## Target longitudinal speed of sound among crystals that contain oxygen

The aim was to find which of 14 crystals that contain oxygen had a longitudinal speed of sound of 8.9 km/s, within 0.2 km/s. The longitudinal speed of sound was calculated for one candidate at a time with r2SCAN+rVV10 in the unnamed code.

For each candidate the volume per atom was known from earlier calculations, as listed in the following table.

| candidate | structure | volume per atom (Å³) |
|---|---|---|
| MgTiO3 | R3c | 10.1 |
| PbSb2O6 | R3 | 14.4 |
| ScInO3 | R-3 | 12.1 |
| Cu3AgO2 | R-3m | 13.9 |
| ZnO | wurtzite | 11.7 |
| Ca4P2O | I4/mmm | 21.4 |
| CaBe3O4 | I-42m | 8.6 |
| WPbO4 | I4_1/a | 14.8 |
| MgZnSn2O6 | R3 | 11.2 |
| Ba2LaNbO6 | C2/m | 16.0 |
| Pb3BPO3 | P6_3/mmc | 18.0 |
| ZnO | P4_2/mnm | 12.2 |
| Lu2Hf2O7 | Fd-3m | 12.5 |
| Ba2NbAlO6 | Fm-3m | 12.6 |

The choice was guided by earlier results for crystals that contain oxygen, in which a larger volume per atom mostly went with a lower longitudinal speed of sound. For Pb3BPO3, the first candidate, the longitudinal speed of sound came out as 3.3 km/s. Too low, so the search moved to a smaller volume per atom, choosing CaBe3O4 at 8.6 Å³. It gave 8.8 km/s. This crystal met the target within the tolerance, so the search ended here.